For MnCoNi3Pd3 (P-4m2), we looked for the strain along [001] under uniaxial stress at which the uniaxial stress was 3.215 GPa, give or take 0.300 GPa. We ran PBEsol in VASP at one setting after another. We could only run calculations at -2, -1, +1 and +2 %, so we limited the search to these settings.

As a starting point we chose +1 %. The result was 1.548 GPa.

We were too low at this stage. Since more stretching needs more tensile stress, we moved to +2 %, on the side that should correct this. That run gave 3.135 GPa. That was close enough, and the search ended here.